Crystals that contain barium screened by bulk modulus

We look for a bulk modulus of 65.64 GPa, within 5.00 GPa, among 10 crystals that contain barium. The bulk modulus is calculated with SevenNet-l3i5 in SevenNet 0.13.0, one candidate at a time. From earlier calculations, each candidate has a known formation energy. The table collects them.

```
candidate     structure  formation energy (eV/atom)
Ba2SrHf3O9       P4/mmm                       -3.38
Ba3TaRu2O9       P4/mmm                       -2.17
Ba3Sr3GaBiO2      P-4m2                       -1.39
BaSrHfTiO6     P4_2/mmc                       -3.23
BaHgS2             R-3m                       -1.13
BaSn2PbO6          Pmm2                       -1.77
BaSc4Si3         P4/mmm                       -0.49
Ba2HfNbO6        P4/mmm                       -3.05
Ba2SrZr3O9        P-3m1                       -3.22
Ba3HfSn2O9       P4/mmm                       -2.59
```

Earlier results for crystals that contain barium link the two properties the opposite way: a higher formation energy mostly comes with a lower bulk modulus. This holds for crystals that contain barium, and we use it to guide the choice.

First candidate: BaSn2PbO6. Its bulk modulus is 124.67 GPa.

Too high. The next candidate should have a higher formation energy. We choose BaSc4Si3, whose formation energy is -0.49 eV/atom, and get 63.86 GPa.

The search is over after two runs: this crystal is the one we were looking for.